I looked for the biaxial strain in the (001) plane that brings the maximum atomic spin moment of FeCuSe2 (P-42m) to 2.67 μB, within 0.01 μB, using PBEsol in the unnamed code and trying one setting after another. Runs are possible only at -3, -1.5, 0, +1.5 and +3 %, so that is the set of settings to choose from.

I started at 0 % and got 2.79 μB.

Since the result was too high and one point alone gives no direction, I added a run at +1.5 %, which came out at 2.84 μB.

Drawing a straight line through the last two results puts the target at roughly -3.6 %. The closest setting I could use was -3 %, and there the result was 2.68 μB.

Since this lies within the tolerance, the search was complete after three runs.

All of the runs described so far are listed below, from first to last.

| strain (%) | max. spin moment of an atom (μB) |
|---|---|
| 0 | 2.79 |
| 1.5 | 2.84 |
| -3 | 2.68 |